This search finds the thickness of a film with (10-10) faces that brings the mean nearest-neighbour distance of YAuSn (P6_3mc) to 2.875 Å, with a tolerance of 0.001 Å. All runs were done with MACE-MPA-0 in MACE. Keep in mind that the calculations are available at 4.1, 8.2, 12.2 and 16.3 Å and at no other settings.

We start at 4.1 Å. This gives 2.828 Å. We began at the edge of the range of settings, and the value fell short. The search can only continue on the remaining side, and the next candidate is 12.2 Å, giving 2.873 Å. We moved toward the target but did not reach it, so we continue to 16.3 Å. The result is 2.876 Å. That result is close enough to the target, and the search ends.